GaInO3 (Cmc2_1): strain along [100] under uniaxial stress required for a given band gap

Calculations with r2SCAN+D3(BJ) in the unnamed plane-wave code are used to find the strain along [100] under uniaxial stress at which the band gap of GaInO3 (Cmc2_1) equals 2.292 eV to within 0.010 eV. Runs can only be made at the following settings: -1.5, -0.75, 0, +0.75 and +1.5 %.

Run 1 at 0 %: 2.248 eV.

This is too low, and the direction is not yet known. A second run at -0.75 % gives 2.295 eV.

That meets the target of 2.292 eV within the set tolerance, so no further runs are needed.

From the runs, the setting for exactly 2.292 eV is estimated by interpolation at about -0.702 %.